## Locating, among crystals of space group P3m1 that contain nitrogen, a crystal of given longitudinal speed of sound

Which of 12 crystals of space group P3m1 that contain nitrogen reaches a longitudinal speed of sound of 5.93 km/s, within 0.10 km/s? To answer this, I computed the longitudinal speed of sound of one candidate at a time with LDA in CP2K. For all candidates the mean atomic mass is available beforehand. I list it in the following table.

| candidate | mean atomic mass (u) |
|---|---|
| InSbAsN | 81.38 |
| YGaN2 | 46.66 |
| InBSbN | 65.35 |
| InAlN2 | 42.45 |
| AlGaInN3 | 42.26 |
| Al3P2N | 26.15 |
| GaAlN2 | 31.18 |
| MgGeN2 | 31.24 |
| InBAsN | 53.64 |
| GaInN2 | 53.14 |
| AlGa2As2N | 55.05 |
| In3AsPN | 77.39 |

Earlier results for crystals of space group P3m1 that contain nitrogen show that those with a higher mean atomic mass mostly have a lower longitudinal speed of sound. I used this trend to guide the choice of candidates.

My first calculation was for InSbAsN, giving 4.15 km/s. The value falls short of the target. I therefore chose a candidate with a lower mean atomic mass, namely AlGa2As2N (55.05 u), and obtained 5.40 km/s. A straight line through the last two results puts the target at a mean atomic mass of about 43.89 u. Of the remaining candidates, InAlN2 comes closest, at 42.45 u, and it gave 7.01 km/s. Drawing a straight line through the two most recent points, I expect the target at a mean atomic mass of roughly 50.90 u. I therefore calculated GaInN2, whose mean atomic mass of 53.14 u is the closest left, and obtained 6.27 km/s. A linear estimate from the last two results places the target near a mean atomic mass of 58.05 u. The nearest remaining candidate is InBAsN, with 53.64 u, which gave 5.99 km/s. With this result inside the tolerance, I identified this crystal as the one sought.